The following question is considered: at which biaxial strain in the (001) plane is a density of 12.01 g/cm³ obtained for ZrHf3N4 (Cmmm), within 0.02 g/cm³? It is answered by calculations with MACE-MPA-0 in MACE 0.3.16. The settings open to calculation are restricted to -1.5, -0.75, 0, +0.75 and +1.5 %.

A first calculation is made at -0.75 %, giving 12.12 g/cm³. Because the current result is too high and stretching a crystal usually lowers its density, the search proceeds to +0.75 %. The value found there is 11.91 g/cm³.

A linear estimate from the last two runs places the target at about +0.04 %. The run is therefore made at 0 %, the nearest available setting, and yields 12.01 g/cm³. This value lies within the tolerance of the target, so the search is concluded after three runs.